The aim is to find the pressure at which AsS (C2/c) has a minimum direct gap of 2.594 eV, to within 0.030 eV. Calculations were carried out with r2SCAN0 in VASP 6.6.1. Structural relaxation was carried out beforehand with rev-vdW-DF2, and the resulting structures were used without further change. Only the following settings can be computed: 0, 1.5, 3 and 4.5 GPa.

Starting at 0 GPa, the calculation returns 3.120 eV.

The value from the first run, taken at an end of the range, was too high. Since the search cannot go further in that direction, it proceeds to 3 GPa, where the value is 2.700 eV.

Continuing beyond the last setting to 4.5 GPa gives 2.589 eV, as the previous step had not gone far enough.

This value meets the target within the tolerance, and the search is therefore complete.